At what pressure does the Fermi velocity of CoSi2 (fluorite) come to 8.08 ×10⁵ m/s, within 0.02 ×10⁵ m/s? This is settled by calculations with SCAN in VASP. Runs could be performed at 0, 3, 6 and 12 GPa and at no other settings.

The initial run at 6 GPa yields 8.15 ×10⁵ m/s.

The value exceeds the target, and the way to go is not yet known. A run at 0 GPa gives 7.97 ×10⁵ m/s.

A linear estimate from the last two runs puts the target near 3.7 GPa. The closest setting available is 3 GPa, which gives 8.07 ×10⁵ m/s.

The result meets the target of 8.08 ×10⁵ m/s within the tolerance, so the search stops here.